Of 16 crystals that contain gallium, we looked for one with a band gap of 3.1 eV to within 0.1 eV, calculating the band gap with G0W0@PBE in VASP 6.6.1 for one candidate at a time. Structural relaxation had been done separately, with PBEsol.

Each candidate's mean atomic mass, known beforehand, is listed here.

```
candidate    structure  mean atomic mass (u)
Al3GaSb2As2      P-4m2                    68
MgGaSe2I          P2/m                    76
AlGa3SbAs2P         Pm                    67
Ga2InN3           P3m1                    49
AlGa3Sb4            Cm                    90
Y3GaN4            P3m1                    49
AlGaInSb3           Cm                    96
Al2Ga2AsP3        Amm2                    45
Al2GaSb2As        Imm2                    74
GaAl3N4          P-4m2                    26
YGa2InN4         P-42m                    50
Y2AlGaN4          P2/m                    41
ScGaCu2O4        P-3m1                    38
AlGaAsP         Pmc2_1                    51
TaGaC2          P6_3mc                    69
AlGaCu2O4        P-3m1                    36
```

Among crystals that contain gallium, earlier results had shown that the band gap was mostly smaller where the mean atomic mass was higher. We used this to pick candidates. The search began with Y3GaN4, at 1.6 eV. Since the result was too low, we chose GaAl3N4, with a lower mean atomic mass of 26 u. It gave 4.5 eV. The result was above the target, so Y2AlGaN4 came next, at a higher mean atomic mass of 41 u. It gave 1.8 eV. Following a straight line through the last two points to a mean atomic mass of about 34 u, we chose AlGaCu2O4 (36 u). The result was 2.6 eV. The results from four runs and the search rule narrowed the mean atomic mass of the wanted crystal to between 26 u and 36 u. No untried candidate fell inside those bounds, so the search ended without a find. The closest value obtained was 2.6 eV, for AlGaCu2O4.